## Selecting by change in volume per atom among point defects in crystals that contain phosphorus

I sought, among 10 point defects in crystals that contain phosphorus, a crystal with a change in volume per atom of -2.6 % within 0.2 %. The change in volume per atom was computed with GFN1-xTB in tblite, one candidate at a time. For each candidate I already have the distance to the site's neighbours from previous calculations, which the following table lists.

| candidate | crystal structure | defect | mean distance to neighbours (Å) |
|---|---|---|---|
| Al4GaAsP4 | Cm | S-doped, cell of 30 atoms | 2.42 |
| In4AsP3 | Pm | N-doped, cell of 32 atoms | 2.30 |
| AlP | zinc blende | N-doped, cell of 32 atoms | 2.11 |
| Al2GaAsP2 | P3m1 | Zn-doped, cell of 24 atoms | 2.53 |
| Al3InAs3P | Cm | Mg-doped, cell of 32 atoms | 2.49 |
| Ga3As2P | P3m1 | 12.5% Bi, +0.5% biaxial strain in the (0001) plane | 2.63 |
| Al2GaInP4 | P-4m2 | 6.25% Bi | 2.63 |
| AlGa2AsP2 | P3m1 | Ge-doped, cell of 24 atoms | 2.55 |
| Al2GaP3 | Cm | Zn-doped, cell of 24 atoms | 2.53 |
| AlIn4P5 | R3m | 25% Zn | 2.54 |

For point defects in crystals that contain phosphorus, previous results indicate that the change in volume per atom is mostly larger when the distance to the site's neighbours is larger. This tells me which candidate to take next. I began with Zn-doped Al2GaP3, for which the change in volume per atom comes out as 1.0 %. Since the value exceeds the target, the next candidate should have a smaller distance to the site's neighbours. I chose N-doped In4AsP3 (2.30 Å) and obtained -2.7 %. The search is over: this is the crystal that meets the target of -2.6 %.